A minimum direct gap of 1.12 eV, within 0.10 eV, is sought among 14 crystals that contain lutetium. Candidates are calculated one after another with RPBE in Quantum ESPRESSO 7.5. The crystal structures had been relaxed with PBE before these calculations.

The mean atomic mass of each candidate is already known. It is listed below.

| candidate | mean atomic mass (u) |
|---|---|
| La2LuYO6 (Cm) | 63.8 |
| Lu4Te3O3 (Cm) | 113.1 |
| Lu4S3O3 (Cm) | 84.4 |
| LaLuGa2O6 (P4/mmm) | 54.9 |
| LuYAl2O6 (R32) | 41.4 |
| Lu2ZrS2N2 (P-6m2) | 76.2 |
| LuGaO3 (C2/m) | 58.5 |
| Lu2GaInO6 (P-6m2) | 63.0 |
| LuAl2BiO6 (R32) | 53.4 |
| BaCaLuAsO6 (F-43m) | 52.3 |
| La2LuAlO6 (Cm) | 57.6 |
| LuNbO4 (P-4m2) | 55.3 |
| LuTaO4 (I-4m2) | 70.0 |
| La2LuScO6 (Cm) | 59.4 |

For crystals that contain lutetium, earlier results link a higher mean atomic mass with a smaller minimum direct gap in most cases. The choice of the next candidate followed this rule.

The search begins with La2LuScO6, which gives 3.50 eV. The value is too high. The search moves to a higher mean atomic mass. Lu4S3O3, with 84.4 u, gives 2.12 eV. The result is above the target. So the next candidate has a higher mean atomic mass: Lu4Te3O3, at 113.1 u. It gives 1.07 eV. The crystal meets the condition. The search took three runs.